# The mean nearest-neighbour distance of crystals that contain molybdenum and the choice of a candidate

Among 12 crystals that contain molybdenum, one with a mean nearest-neighbour distance of 2.4393 Å to within 0.0400 Å is sought. Each candidate in turn is calculated with LDA in SIESTA 5.4.2. Below, each candidate is listed with its mean atomic mass, which is already known.

| candidate | structure | mean atomic mass (u) |
|---|---|---|
| Ta2WMoS8 | Cm | 74.85 |
| TiReMo2Te8 | P-6m2 | 120.56 |
| W3MoO12 | I4mm | 52.47 |
| NiMo3 | Cu3Au type | 86.64 |
| HfNbW2Mo2 | Imm2 | 138.50 |
| WMoO6 | P4cc | 46.97 |
| WMoTe2S2 | Pm | 99.85 |
| Ta3Mo | P4/mmm | 159.70 |
| Mo2Te2SeS | P-6m2 | 93.02 |
| MoSeS | Pm | 68.99 |
| WMoN | R3m | 97.93 |
| WMo | Fd-3m | 139.90 |

Previous results for crystals that contain molybdenum show mean atomic mass and mean nearest-neighbour distance rising mostly together, those with a higher mean atomic mass having a larger mean nearest-neighbour distance. This guides the selection.

Mo2Te2SeS is taken first, with a result of 2.5848 Å.

Too high a result calls for a lower mean atomic mass. The choice falls on Ta2WMoS8, whose mean atomic mass is 74.85 u, and it gives 2.4051 Å.

The result agrees with 2.4393 Å within the tolerance, which identifies this crystal as the one sought.